We want to find the share of Sn replaced by Ge at which SiSn (rock salt) has a mean nearest-neighbour distance of 2.59 Å, to within 0.01 Å, using PBEsol calculations in the unnamed plane-wave code. Calculations are available only at the following settings: 0, 25, 50, 75 and 100 %.

The first run, at 50 %, gives 2.69 Å. The value is too high, and the direction to move is not yet known, so a second run follows at 100 %. It yields 2.59 Å. This is close enough to 2.59 Å to end the search, which took two runs in total.